Here we search for the strain along a shortest lattice vector under uniaxial stress at which the ionisation energy of Sb4Te3Se3 (single layer) equals 5.273 eV to within 0.005 eV, using PBEsol in GPAW. We took structures that had already been relaxed with PBE. We can only run the calculation at 0, +0.75, +1.5 and +2.25 %.

The starting point is +0.75 %, with a result of 5.262 eV.
Too low so far. Since one run gives no direction, we add a run at +2.25 % and get 5.313 eV.
With the target between the values at +0.75 % and +2.25 %, a run at +1.5 %, which sits between them, is the obvious next step. It gives 5.288 eV.
This one does not resolve. The target, 5.273 eV, falls between the results for the neighbouring settings +0.75 % and +1.5 %, and both are outside the tolerance. +0.75 % is the closer of the two, giving 5.262 eV. A straight-line estimate places the target at about +1.07 %.